We want the biaxial strain in the (001) plane at which the density of MgTaNbO6 (P4_2nm) reaches 6.05 g/cm³, within 0.01 g/cm³. MACE-MPA-0+D3(BJ) calculations in MACE answer this. The runs exist for 0, +0.75, +1.5 and +2.25 %, and for no other settings.

Run one uses 0 % and yields 6.25 g/cm³. Physics points the way here: stretching a crystal usually lowers its density. With the value too high, we pick +0.75 %. The result is 6.19 g/cm³. The last two runs give a linear estimate of about +2.50 %. We choose +2.25 %, the closest setting, and find 6.05 g/cm³. That is close enough to 6.05 g/cm³, and we stop here after three runs.